Which of 10 crystals that contain oxygen has a bulk modulus of 38.94 GPa, within 6.00 GPa? The bulk modulus is calculated with PBEsol in VASP, one candidate at a time. Previous work has computed the formation energy for each candidate. The table collects these values.

\begin{tabular}{lr}
\hline
candidate & formation energy (eV/atom) \\
\hline
LaNbGe2O8 (I-4m2) & -2.3346 \\
WSn3O8 (Immm) & -1.7709 \\
HfZn2O4 (spinel) & -2.2395 \\
MgZnAl4O8 (F-43m) & -2.9183 \\
Ba2TaSnO6 (P4/mmm) & -2.6537 \\
Hf4Zn3SnO12 (Im-3) & -2.6687 \\
CaMgC2O6 (R-3) & -2.2566 \\
Li3AuO (Pm-3m) & -1.1904 \\
LuYP2O8 (I-4m2) & -3.1310 \\
K3NaS2O8 (P-3m1) & -1.9705 \\
\hline
\end{tabular}

Earlier results for crystals that contain oxygen show a pattern. Those with a higher formation energy mostly have a lower bulk modulus. That helps steer the search.

1. First up is Ba2TaSnO6, with a result of 134.79 GPa.
2. The result is too high. The next pick is K3NaS2O8, with a higher formation energy of -1.9705 eV/atom. It returns 35.22 GPa.

That result is close enough to the target of 38.94 GPa. The search ends with this crystal.